**Finding a target substitution energy within bismuth-doped crystals**

Among 14 bismuth-doped crystals, I search for a substitution energy of 1.2 eV within 0.3 eV, using r2SCAN in VASP for one candidate after another.

Earlier calculations provide the change in volume per atom for each candidate, as follows.

\begin{tabular}{lrrr}
\hline
candidate & crystal structure & defect & change in volume (\%) \\
\hline
Ba2ZrSnO6 & P4/mmm & Bi-doped, cell of 40 atoms & 1.744 \\
In2S3 & R-3c & Bi-doped, cell of 40 atoms & 1.492 \\
CdSe & zinc blende & Bi-doped, cell of 32 atoms & 2.736 \\
ZrHfN2 & P-3m1 & Bi-doped, cell of 32 atoms & 2.572 \\
SiGe5N8 & R-3m & Bi-doped, cell of 28 atoms & 5.613 \\
BAs & zinc blende & Bi-doped, cell of 54 atoms & 1.631 \\
InN & wurtzite & Bi-doped, cell of 36 atoms & 1.616 \\
WSnO5 & C2 & Bi-doped, cell of 28 atoms & 2.671 \\
TiTaCN & R3m & Bi-doped, cell of 28 atoms & 3.710 \\
SiGe & wurtzite & Bi-doped, cell of 36 atoms & 2.112 \\
NiSi & P2\_13 & Bi-doped, cell of 32 atoms & 7.502 \\
B5Sb2AsP2 & R3m & Bi-doped, cell of 30 atoms & 0.899 \\
Nb3Sn & Pm-3n & Bi-doped, cell of 32 atoms & 0.401 \\
Sr2SnO4 & Cmce & Bi-doped, cell of 28 atoms & 3.825 \\
\hline
\end{tabular}

In earlier results for bismuth-doped crystals, the substitution energy mostly rises with the change in volume per atom, so a larger change in volume per atom points to a higher substitution energy. I picked candidates on that basis.

Bi-doped BAs comes first, and its substitution energy is 2.7 eV. Since the value is above the target, I choose Bi-doped Nb3Sn, whose change in volume per atom is smaller at 0.401 %. Its result is 0.7 eV. A linear estimate gives a change in volume per atom of about 0.709 %. The nearest remaining candidate is Bi-doped B5Sb2AsP2 with 0.899 %, and its result is 1.3 eV. With this result, the search is complete. This is the crystal I was after.